At which pressure does the change in volume per atom of Zn3Cd2Te4Se (R3m) come to -1.0 %, within 0.1 %? Calculations with Stillinger-Weber in LAMMPS 22 Jul 2025 answer this. The data set covers 0.5, 1, 1.5 and 2 GPa and no intermediate settings.

At 1 GPa, the starting run gives -1.9 %.

One run cannot show the direction, and this one came out too low. The next run, at 0.5 GPa, gives -1.0 %.

Since this lies within the tolerance of the target, no further runs are needed.